Finding the share of In replaced by Al that gives GaIn3O6 (R3) the wanted lattice parameter a

This search looks for the share of In replaced by Al that gives GaIn3O6 (R3) a lattice parameter a of 5.445 Å, within 0.030 Å. All runs use MACE-MPA-0 in MACE 0.3.16. Runs can only be done at the following settings: 0, 33.3, 66.7 and 100 %.

Starting at 100 %, we get 4.864 Å. With the first run at one end of the range and its value too low, the remaining choices all lie on one side. Running 66.7 % gives 5.059 Å. A straight line through the last two runs reaches the target at about 1 %. The nearest available setting is 0 %, which gives 5.437 Å. With that, the result is inside the tolerance and no further runs are needed.